## Selection of crystals with the wurtzite structure by minimum direct gap

Among 12 crystals with the wurtzite structure, one with a minimum direct gap of 5.202 eV, within 0.300 eV, was sought. Each candidate was calculated in turn with G0W0@PBEsol in VASP. The structures used here had first been relaxed with PBEsol.

The following table lists the mean atomic mass of each candidate, which was known before any calculation.

| candidate | mean atomic mass (u) |
|---|---|
| BeTe | 68 |
| AlN | 20 |
| MgS | 28 |
| ZnS | 49 |
| BAs | 43 |
| SiC | 20 |
| GaN | 42 |
| BN | 12 |
| BeO | 13 |
| BP | 21 |
| InP | 73 |
| AlP | 29 |

The choice of the next candidate was guided by earlier results for crystals with the wurtzite structure: in these, a higher mean atomic mass was mostly found together with a smaller minimum direct gap. The search began with InP, whose minimum direct gap came out as 1.208 eV. The value fell short of the target, so the search moved to a lower mean atomic mass, taking BAs (43 u). It gave 2.939 eV. This was too low, so a crystal with a lower mean atomic mass came next: AlP, with a mean atomic mass of 29 u. It gave 3.326 eV. The result was below the target, and the next candidate was chosen with a lower mean atomic mass. This was BeO (13 u), which gave 10.370 eV. From the last two results, a straight line pointed to a mean atomic mass of about 25 u. The remaining crystal closest to this was MgS, with 28 u. Its result was 5.059 eV. The search ended here, since this crystal was the one being looked for.